Worked example: a target electron affinity among sheets that contain sulfur

Among 16 sheets that contain sulfur, we seek an electron affinity of 5.72 eV, within 0.07 eV. Each trial is one PBE+D3(BJ) calculation in GPAW.

Below, band gap for each candidate, taken from earlier calculations.

| candidate | form | band gap (eV) |
|---|---|---|
| Pt3SnS8 | single layer | 1.3 |
| HfPtS4 | 3 layers | 0.8 |
| TiS3 | single layer | 0.3 |
| Bi4Te4SeS | single layer | 0.9 |
| Hf2TiS6 | 2 layers | 0.5 |
| Ta2S5 | 2 layers | 0.2 |
| Ti2SeS3 | single layer | 0.4 |
| Ga3InSe2S2 | 2 layers | 1.6 |
| TiS2 | 3 layers | 0.0 |
| Bi4Te2Se3S | single layer | 0.8 |
| Pt2SnS6 | 2 layers | 1.5 |
| ZrHf3Se7S | 2 layers | 0.4 |
| ZrS2 | parallel, S over a deeper S | 1.0 |
| GaS | turned 180°, S over Ga | 2.1 |
| Sb4Se5S | 2 layers | 0.9 |
| Bi2S3 | parallel, S over Bi | 0.9 |

Guide: in earlier results for sheets that contain sulfur, the electron affinity is mostly smaller where the band gap is larger.

First, TiS2. Its electron affinity comes out as 6.16 eV. To bring the value down, we choose a larger band gap. ZrHf3Se7S has 0.4 eV and gives 5.14 eV. By a straight line through the last two points, the target needs a band gap near 0.2 eV. Ta2S5, with 0.2 eV, is closest among the rest and yields 5.72 eV. This crystal meets the tolerance and ends the search.